This section identifies which of 11 crystals of space group R-3m has a maximum zone-centre phonon frequency without LO shift of 606.1 cm⁻¹, within 20.0 cm⁻¹. The maximum zone-centre phonon frequency without LO shift is calculated for one candidate at a time with r2SCAN in VASP 6.6.1.

The table below lists the volume per atom of each candidate, taken from earlier calculations.

```
candidate  volume per atom (Å³)
SiGe                      21.42
Au                        17.60
SiSn                      27.08
MgHgO2                    13.36
YOF                       13.11
CuPdO2                    11.09
PtRu                      14.42
Au3Pt2                    16.56
NiPdO2                    10.58
CsScSe2                   29.39
CdSiN2                    15.57
```

The choice of candidates rests on a trend seen in earlier results for crystals of space group R-3m, where a larger volume per atom mostly comes with a lower maximum zone-centre phonon frequency without LO shift. Calculated first, CsScSe2 has a maximum zone-centre phonon frequency without LO shift of 271.4 cm⁻¹. As the result falls short of the target, the next candidate has a smaller volume per atom. This is SiGe, at 21.42 Å³, which gives 475.9 cm⁻¹. The last two results, taken on a straight line, point to a volume per atom of about 16.35 Å³. The closest remaining crystal, Au3Pt2 with 16.56 Å³, gives 159.2 cm⁻¹. The result for Au3Pt2 moved away from the target, contrary to the rule of thumb, so the volume per atom does not determine the outcome alone. The search continues. Since the result is too low, NiPdO2 is chosen next for its smaller volume per atom (10.58 Å³). Its calculation yields 632.2 cm⁻¹. Following a straight line through the two most recent results leads to a volume per atom near 10.91 Å³. The next candidate is therefore CuPdO2, at 11.09 Å³, giving 598.4 cm⁻¹. This crystal thus meets the target of 606.1 cm⁻¹ within the tolerance and ends the search after five runs.